We seek the thickness of a film with (10-10) faces at which the electron affinity of ZnSe (wurtzite) reaches 4.0 eV within 0.1 eV, using calculations with LDA in SIESTA. All crystal structures were relaxed beforehand with PBE. Computations were restricted to 3.5, 7, 10.5 and 14 Å.

The calculation at 3.5 Å comes first and gives 3.4 eV.
The first run, at the limit of the available settings, gave too low a value. Only the settings on one side are left, and 7 Å is tried next: 4.0 eV.
This is within tolerance of the target, and the search ends.